To find the share of Si replaced by Sn at which Si5GeN8 (Pm) attains an effective electron mass of 0.36 mₑ, within 0.02 mₑ, we performed a series of PBEsol calculations with SIESTA 5.4.2. Since runs are possible only at 0, 40, 60, 80 and 100 %, the answer is restricted to these values.

The first calculation, at 100 %, gives 0.12 mₑ. The opening run used an extreme setting and fell short of the target. This left settings on only one side to test, so 80 % was tried next and yielded 0.18 mₑ. The last step moved the value in the right direction but not far enough, so we continued to 60 %, which gives 0.26 mₑ. The straight line defined by the last two results crosses the target at approximately 35 %, so the next run was made at 40 %, the nearest available setting. It yields 0.36 mₑ. This value lies within the tolerance, so the search was complete after four runs.